Finding the right share of Te replaced by Se for a target ionisation energy in WMoTe4 (single layer)

Using PBE in Quantum ESPRESSO 7.5, I looked for the share of Te replaced by Se at which the ionisation energy of WMoTe4 (single layer) equals 4.718 eV to within 0.020 eV. Before these calculations, I had relaxed the crystal structures with PBEsol. Only the following settings could be computed: 0, 50, 75 and 100 %.

At 50 %, the result is 4.844 eV. Since the value is too high and one run cannot show the direction, I added a run at 75 %. It gives 4.984 eV. That step went the wrong way, so I tried 0 %, on the other side. It gives 4.713 eV. This is within the tolerance, so the search is over.